Among 10 crystals that contain gallium, I look for one with a mean nearest-neighbour distance of 2.6275 Å, allowing 0.0200 Å either way. Each candidate is calculated separately with r2SCAN in VASP. As a guide, here is the known mean atomic mass of each candidate.

| candidate | structure | mean atomic mass (u) |
|---|---|---|
| Ga4AsP3 | P-4m2 | 55.8 |
| Al5Ga3Sb3As5 | Cm | 67.7 |
| GaRu3 | I4/mmm | 93.2 |
| AlGa3Sb3As | Cm | 84.5 |
| La2AlGaO6 | R-3 | 47.1 |
| Al3GaIn2Sb3As3 | Cm | 80.9 |
| Sr4Al3GaGe4 | P-6m2 | 66.0 |
| Sc2AlGa2N5 | R3m | 32.6 |
| Sc2AlGa4InAs8 | Pm | 69.4 |
| Li2GaInS4 | I-4 | 40.8 |

Earlier results on crystals that contain gallium link a higher mean atomic mass to a larger mean nearest-neighbour distance in most cases, and I rely on that when picking candidates.

I begin the search with La2AlGaO6 and obtain a mean nearest-neighbour distance of 2.0212 Å. Too low, so the next candidate should have a higher mean atomic mass. I pick AlGa3Sb3As, with 84.5 u, which gives 2.5593 Å. If I draw a straight line through the last two results, the target falls at a mean atomic mass of about 89.2 u. The closest remaining candidate is GaRu3, at 93.2 u, and it yields 2.6278 Å. That matches the target of 2.6275 Å, and I stop after three runs.